Calculations with PBEsol in VASP 6.6.1 serve to find the pressure that brings the maximum zone-centre phonon frequency without LO shift of GaAl3N4 (Pm-3m) to 690.6 cm⁻¹, to within 3.0 cm⁻¹. Calculations are available only at 0, 4, 8 and 16 GPa, so the answer must be chosen from these settings.

In the first run, at 16 GPa, the value obtained is 732.4 cm⁻¹. The opening run, at the outermost setting, returned a value that is too high. The remaining candidates all lie on one side of it, so 4 GPa follows, with a result of 690.6 cm⁻¹. The result is within the tolerance, which ends the search after two runs.